Among 11 crystals of three elements, one with a mean nearest-neighbour distance of 2.5061 Å (tolerance 0.0300 Å) is sought. Candidates are calculated one by one using LDA in VASP.

Values of mean atomic mass, available for all candidates, are given in the following table.

| candidate | mean atomic mass (u) |
|---|---|
| LaTaO4 (P2/c) | 64 |
| B4PN3 (P-6m2) | 15 |
| Mg3ZnTe4 (P-4m2) | 81 |
| Al2PdGe2 (P-3m1) | 61 |
| CdCu5O6 (Cm) | 44 |
| Hf3SnO8 (P-43m) | 65 |
| GeSn2Pb2 (Imm2) | 145 |
| Hf3SnSe8 (C2/m) | 107 |
| CoAg2Sn (Heusler) | 98 |
| In2PdSi2 (P-3m1) | 78 |
| In2TeS (P2_1/m) | 97 |

The choice of candidates follows a trend seen earlier for crystals of three elements. Where the mean atomic mass is higher, the mean nearest-neighbour distance is mostly larger as well.

The first candidate is Mg3ZnTe4. Its mean nearest-neighbour distance comes out as 2.7087 Å.

Too high. Moving to a lower mean atomic mass, LaTaO4 (64 u) is calculated and yields 1.9975 Å.

Linear estimate from the last two points: mean atomic mass about 76 u. The closest remaining candidate is In2PdSi2, at 78 u, which yields 2.5460 Å.

The last two results, joined by a straight line, point to a mean atomic mass of roughly 77 u. Next: Hf3SnO8 (65 u), result 2.0414 Å.

Search closed without a match. From the results so far and the rule guiding the search, the wanted crystal should have a mean atomic mass between 65 u and 78 u, yet none of the untried candidates falls in that range. The closest result was that of In2PdSi2, at 2.5460 Å.